# Among crystals that contain bismuth, a crystal with the wanted formation energy

This search covers 14 crystals that contain bismuth and looks for a formation energy of −0.35 eV/atom within 0.07 eV/atom, using r2SCAN as implemented in the unnamed code for one candidate after another.

The following table collects the volume per atom of the candidates from earlier calculations.

```
candidate,structure,volume per atom (Å³)
Lu2BiAs,P4/nmm,30.056
BiSbO4,P-4m2,12.787
LiBiTe2,R-3m,29.925
Ba10Al10InBi,Pmm2,32.851
Ca4Bi2O,I4/mmm,26.446
LiWBiO6,Imma,15.840
ThBiSe,P4/nmm,28.363
KBiS2,Imma,26.363
TlBiTe2,R-3m,35.672
Na3BiO4,I-42m,16.837
LiBiO2,R-3m,13.433
KZr2BiO6,C2/m,18.285
TiAlBi2O6,R-3,11.575
YSc3Pt4Bi4,P-43m,23.356
```

Earlier results tell us that for crystals that contain bismuth, the formation energy is mostly higher when the volume per atom is larger. That guides the choice here.

1. We start with Na3BiO4, which gives −1.39 eV/atom.
2. Below target, so we go to LiBiTe2, whose volume per atom is larger at 29.925 Å³. Result: −0.60 eV/atom.
3. A straight line through the last two results puts the target at a volume per atom of about 34.067 Å³. Of the candidates left, Ba10Al10InBi comes nearest (32.851 Å³), and it gives −0.44 eV/atom.
4. The linear estimate says a volume per atom of about 34.497 Å³. We pick TlBiTe2, whose volume per atom of 35.672 Å³ is the closest available, and obtain −0.36 eV/atom.

This is within the tolerance, so the search ends with this crystal after four runs.